Calculations with r2SCAN in VASP are used to identify which of 9 crystals of the NiAs type that contain gold has a density of 9.10 g/cm³, to within 0.20 g/cm³. They are done one candidate at a time.

The candidates and their known mean atomic mass are as follows.

```json
[
  {"candidate": "AuHg", "mean atomic mass (u)": 198.8},
  {"candidate": "MgAu", "mean atomic mass (u)": 110.6},
  {"candidate": "LiAu", "mean atomic mass (u)": 102.0},
  {"candidate": "AuBi", "mean atomic mass (u)": 203.0},
  {"candidate": "AuSn", "mean atomic mass (u)": 157.8},
  {"candidate": "CdAu", "mean atomic mass (u)": 154.7},
  {"candidate": "InAu", "mean atomic mass (u)": 155.9},
  {"candidate": "AuPb", "mean atomic mass (u)": 202.1},
  {"candidate": "AuSi", "mean atomic mass (u)": 112.5}
]
```

The choice is guided by earlier results for crystals of the NiAs type that contain gold, which show that those with a higher mean atomic mass mostly have a higher density.

The search opens with AuSn. Its density is 11.47 g/cm³. The value is above the target, which points to a lower mean atomic mass. Accordingly, LiAu (mean atomic mass 102.0 u) is calculated and gives 9.23 g/cm³. This crystal is therefore the one that was sought, and the search ends here.